Question: at which pressure does the volume per atom of LaHfNO2 (Pmma) reach 13.014 Å³, within 0.040 Å³? Calculations with PBEsol in VASP answer it. The accessible settings are limited to 0, 3, 6, 9 and 12 GPa.

At 6 GPa the first run gives 13.394 Å³.

So far the value is too high, and pressure lowers the volume per atom. Hence the next run uses 12 GPa. Result: 13.040 Å³. This lies within the tolerance of the target, so no further run is needed. Total: two runs.